# Setting the mean nearest-neighbour distance of Cd2TeSe (R3m) through the biaxial strain in the (0001) plane

The aim is to find the biaxial strain in the (0001) plane at which Cd2TeSe (R3m) has a mean nearest-neighbour distance of 2.6707 Å, to within 0.0020 Å. Calculations use PET-OMAD-S in UPET. Runs are possible only at -2, -1, 0, +1 and +2 %.

The search begins at −2 %, which gives 2.6629 Å.
So far the value is too low. We know that stretching a crystal usually moves its atoms apart. The search therefore moves to 0 % and obtains 2.6790 Å.
From a straight line through the last two points, the target lies at about −1.0 %. The run at −1 % gives 2.6707 Å.
This value is within the tolerance of the target. The search took three runs in total.